## Finding the biaxial strain in the (001) plane that gives TiV4Si3 (I4/mcm) a chosen density

For TiV4Si3 (I4/mcm), we want the biaxial strain in the (001) plane that gives a density of 5.236 g/cm³ within 0.010 g/cm³. Calculations with MACE-MPA-0 in MACE settle this. Only the settings -2.4, -1.2, 0, +1.2 and +2.4 % are available for runs.

Our first run is at 0 %. It yields 5.197 g/cm³.

So far the result is too low, and stretching a crystal usually lowers its density. That points to -1.2 % as the next setting. It gives 5.271 g/cm³. There is no setting that works here. The target of 5.236 g/cm³ falls between the results for -1.2 % and 0 %, two neighbouring settings, and both miss it by more than the tolerance. -1.2 % is nearer, at 5.271 g/cm³. A straight-line estimate gives about -0.6 %.